The question is at which biaxial strain in the (001) plane the in-plane stress of MnS (rock salt) reaches -3.626 GPa, within 0.300 GPa. Calculations with MACE-MPA-0 in MACE are used to answer it. The accessible settings are limited to -2.4, -1.2, +1.2 and +2.4 %.

At -1.2 %, the first calculation gives -1.640 GPa.

The value so far is too high. It is known that more stretching needs more tensile stress. The next run therefore uses -2.4 %, which gives -3.584 GPa.

The target of -3.626 GPa is thus met within the tolerance. The search ends after two runs.